# Target Fermi velocity for Hf2Au (I4/mmm): scan of biaxial strain in the (001) plane

Calculations with revPBE in SIESTA 5.4.2 determine the biaxial strain in the (001) plane that brings the Fermi velocity of Hf2Au (I4/mmm) to 3.932 ×10⁵ m/s within 0.070 ×10⁵ m/s. Of all settings, only 0, +1.5, +3 and +4.5 % can be used for runs.

Run 1 at 0 %: 4.906 ×10⁵ m/s. +1.5 % is tried next, as the first run, made at the outermost setting, came out too high and left settings on one side only. Result: 4.435 ×10⁵ m/s. The last two runs, joined by a straight line, put the target near +3.1 %. At +3 %, the closest setting available: 3.951 ×10⁵ m/s. The search is complete after three runs, as this result lies within tolerance.

The runs described above, in order:

| strain (%) | mean Fermi velocity (×10⁵ m/s) |
|---|---|
| 0 | 4.906 |
| 1.5 | 4.435 |
| 3 | 3.951 |